**The mean nearest-neighbour distance of crystals of space group P4/mmm that contain nickel and the search for a target value**

Which of 9 crystals of space group P4/mmm that contain nickel has a mean nearest-neighbour distance of 2.62 Å, within 0.01 Å? To answer this, we run PBEsol calculations in VASP 6.6.1, one candidate at a time.

We already know the mean atomic mass of all candidates, as the following table shows.

```
candidate,mean atomic mass (u)
MnFeNiPt,91.14
NiAgIr2,137.75
NbIn2Ni9,70.90
ZnNiAu2,129.50
CoNiGe4,68.02
Ni2AuSn,108.27
NiAgPdSn,97.92
Ti2Ta2NbNi5,84.40
NiAg,83.28
```

For crystals of space group P4/mmm that contain nickel, earlier results link a higher mean atomic mass to a larger mean nearest-neighbour distance in most cases, and this guides the choice.

1. The first candidate is NiAgIr2, and its mean nearest-neighbour distance is 2.65 Å.
2. Since the last value is too high, the next candidate is Ni2AuSn, with a lower mean atomic mass of 108.27 u. We obtain 2.66 Å.
3. For Ni2AuSn, the result departs from the target, which the rule of thumb does not predict. Other factors besides the mean atomic mass play a role, so we continue. Because the result is too high, we move to a lower mean atomic mass and choose NiAgPdSn (97.92 u). Its result is 2.69 Å.
4. Against the rule of thumb, NiAgPdSn takes us further from the target. The mean atomic mass alone does not decide the outcome, and we go on. To bring the result down, we look for a crystal with a lower mean atomic mass. Ti2Ta2NbNi5, at 84.40 u, gives 2.62 Å.

The result falls within the tolerance, so this is the crystal the search is after.